The question is which of 13 crystals that contain boron reaches a transverse speed of sound of 3.2 km/s within 0.2 km/s. Each candidate gets its own PET-OMAD-S calculation in UPET 0.3.1.

The mean nearest-neighbour distance of each candidate is known from earlier calculations:

| candidate | structure | mean nearest-neighbour distance (Å) |
|---|---|---|
| B2PN | Cm | 1.694 |
| Ta2MoB6 | R-3m | 1.975 |
| Nb2MoB6 | R-3m | 1.978 |
| ScB2 | P6/mmm | 2.039 |
| LaRh3B | Pm-3m | 2.294 |
| Ga3InB2Sb6 | P3m1 | 2.475 |
| SrZrB4C4 | P4/m | 1.749 |
| ZrV2B6 | R-3m | 1.943 |
| B2SbAs | R3m | 2.116 |
| InBSbAs | R3m | 2.269 |
| AlB3P4 | P3m1 | 2.016 |
| B4SbP3 | P-43m | 2.014 |
| Ti3Ta3Si2B | P-62m | 2.516 |

The choice is guided by earlier results for crystals that contain boron, where a larger mean nearest-neighbour distance has mostly come with a lower transverse speed of sound.

I start with SrZrB4C4, which gives 5.3 km/s. That is too high, so I take a crystal with a larger mean nearest-neighbour distance: ScB2, with 2.039 Å. It gives 7.0 km/s. The result for ScB2 moved away from the target, against the rule of thumb, so the mean nearest-neighbour distance is not all that counts. I continue the search. To bring the value down I go to a larger mean nearest-neighbour distance: Ti3Ta3Si2B at 2.516 Å gives 3.2 km/s. I stopped here, since this crystal fits the target of 3.2 km/s.